Calculations at the r2SCAN level in GPAW were used to locate the biaxial strain in the (010) plane at which Si3GeSn4 (Pmm2) attains a strain normal to the plane of 0.615 %, to within 0.100 %. Runs can be carried out only at -2.4, -1.2, +1.2 and +2.4 %, with no intermediate settings.

Starting at +2.4 %, we obtain -1.199 %. So far the value is too low. It is known that a crystal that is stretched in a plane usually gets thinner across it, and the search therefore continues with -1.2 %, for which we obtain 0.653 %.

This agrees with the target of 0.615 % within the tolerance, and the search therefore ends here. By interpolating between the calculated points, we estimate that exactly 0.615 % is reached near -1.13 %.